### Searching over the pressure for a wanted density of GeSn2C2 (Imm2)

At which pressure does the density of GeSn2C2 (Imm2) reach 6.37 g/cm³, within 0.01 g/cm³? We answer this with calculations using rev-vdW-DF2 in VASP 6.6.1. The runs are limited to 0, 0.5, 1 and 1.5 GPa.

The first run is at 0 GPa. It gives 6.32 g/cm³. The result so far is too low. We know that pressure raises the density. So the next run uses 0.5 GPa. It gives 6.37 g/cm³. The tolerance is met. The search took two runs in total.